### Which pressure gives MgZnSe2 (R3m) the change in volume per atom we want

Goal: find the pressure at which the change in volume per atom of MgZnSe2 (R3m) is -2.622 %, give or take 0.300 %. The calculations are done with PBEsol in Quantum ESPRESSO 7.5. Runs can only be done at the following settings: 1.5, 3, 4.5 and 6 GPa.

At 6 GPa, the first calculation gives -8.515 %. With the first run at one end of the range and its value too low, the remaining choices all lie on one side. Running 3 GPa gives -4.747 %. Drawing a straight line through the last two results puts the target near 1.3 GPa. We run the closest setting, 1.5 GPa, and get -2.524 %. That lands within the tolerance, so we are done after three runs.